The aim is the biaxial strain in the (001) plane at which the mean nearest-neighbour distance of Mg2CdO3 (Immm) comes to 2.106 Å, within 0.003 Å. The runs use optB88-vdW in SIESTA. No setting other than -3, -1.5, 0, +1.5 and +3 % can be run.

The first run, at 0 %, gives 2.142 Å. The current value is too high, and stretching a crystal usually moves its atoms apart. This points to -1.5 % as the next setting. It gives 2.125 Å. Drawing a straight line through the last two points puts the target near -3.2 %. At -3 %, the nearest available setting, the value is 2.106 Å. That result meets the target of 2.106 Å within the tolerance. The search stops after three runs.